Which of 16 crystals of four elements reaches a volume per atom of 10.767 Å³, within 0.900 Å³? To answer this, the volume per atom is computed with PET-OMat-S+D3(BJ) in UPET for one candidate at a time. The table below gives the mean atomic mass of each candidate, which is available before the search begins.

```
candidate,structure,mean atomic mass (u)
AlGaIn2Sb4,P-4m2,101.67
Al2CuAgTe4,I-42m,91.97
YAl2InN4,Pmm2,39.21
Zn3CdTe2S2,P3m1,78.48
BaAg2GeS4,I-42m,69.24
GaInTeSe,P3m1,97.78
SrCaAsI,Pmm2,82.38
Ti2Sn3Se5S5,Cm,67.13
AlGaInN3,Cm,42.26
Al8Te2Se3S3,P3m1,50.26
YSc4Al2N7,R3m,30.05
Cd4TeSe2S,P-42m,95.91
BiSb3Te3S3,Cm,105.32
W2MoSe2S4,Cm,83.31
Zn3HgSeS3,P3m1,71.49
AlGaIn4Sb6,Cm,107.21
```

In earlier results for crystals of four elements, crystals whose mean atomic mass is higher mostly have a volume per atom that is larger, which serves as a guide for the selection.

For SrCaAsI, the first crystal calculated, the volume per atom is 43.432 Å³. With the last result too high, YAl2InN4 is chosen next for its lower mean atomic mass of 39.21 u. Its calculation gives 10.946 Å³. Since the result lies within the tolerance around the target of 10.767 Å³, this crystal is the one sought, and the search is complete.